For SnF2 (P4_12_12) we set out to find the strain along [001] under uniaxial stress at which its mean nearest-neighbour distance reaches 2.1189 Å, within 0.0004 Å, by calculation with PBEsol in VASP 6.6.1. Only the settings 0, +1.5, +3 and +4.5 % were available for runs, and no values between them have been computed.

We began at 0 % and obtained 2.1272 Å.

Since the first result was too high and had come from a setting at the edge of the range, every remaining candidate lay on a single side of it. The search moved to +1.5 %, and this run gave 2.1243 Å.

From a linear estimate based on the last two runs we expected the target at about +4.3 %, so we ran at +4.5 %, the closest setting available, and obtained 2.1188 Å.

Since this is within the tolerance, the search was complete.